## The volume per atom of crystals that contain cadmium and the choice of a suitable crystal

Using PBE in VASP 6.6.1, the volume per atom is calculated for one candidate after another, in order to find which of 11 crystals that contain cadmium reaches 30.13 Å³ within 0.70 Å³. The table below lists the mean atomic mass of each candidate, which is already known.

```json
[
  {"candidate": "MgCd2SeS2 (I4/mmm)", "mean atomic mass (u)": 65.37},
  {"candidate": "CdS3 (P6_3/m)", "mean atomic mass (u)": 52.15},
  {"candidate": "KCd (CsCl type)", "mean atomic mass (u)": 75.75},
  {"candidate": "BeCdF4 (P4/mmm)", "mean atomic mass (u)": 32.90},
  {"candidate": "Be2CdTe3 (Imm2)", "mean atomic mass (u)": 85.54},
  {"candidate": "Cd4Te (F-43m)", "mean atomic mass (u)": 115.45},
  {"candidate": "Cd2Se3 (R-3m)", "mean atomic mass (u)": 92.35},
  {"candidate": "BeCdO2 (P1)", "mean atomic mass (u)": 38.36},
  {"candidate": "Cd4Te3O (P4mm)", "mean atomic mass (u)": 106.05},
  {"candidate": "Zn5CdTe6 (P-4m2)", "mean atomic mass (u)": 100.41},
  {"candidate": "Cd2Se5 (I4/m)", "mean atomic mass (u)": 88.52}
]
```

The choice is guided by earlier results for crystals that contain cadmium: where the mean atomic mass is higher, the volume per atom is mostly larger as well.

For Cd4Te3O, the first candidate, the calculation gives 27.73 Å³. To raise the result, the search moves to a higher mean atomic mass: Cd4Te, with 115.45 u, gives 30.65 Å³. As this agrees with the target value of 30.13 Å³ within the tolerance, this crystal is the one sought.